**Finding the share of K replaced by Na that gives KNbO3 (R3m) a target volume per atom**

For KNbO3 (R3m) we ask which share of K replaced by Na gives a volume per atom of 13.51 Å³ within 0.03 Å³. The answer comes from a series of MACE-MPA-0 calculations carried out in MACE 0.3.16. We can only run the calculation at the following settings: 0, 33.3, 66.7 and 100 %.

At 100 %, the starting point, the result is 13.12 Å³. The first run used a setting at one end of the range, and its value came out too low. That leaves only settings on one side, so the next run uses 33.3 %, which gives 13.52 Å³. This matches the target of 13.51 Å³ within the tolerance, so the search stops after two runs. By interpolation, the setting for exactly 13.51 Å³ is about 35.0 %.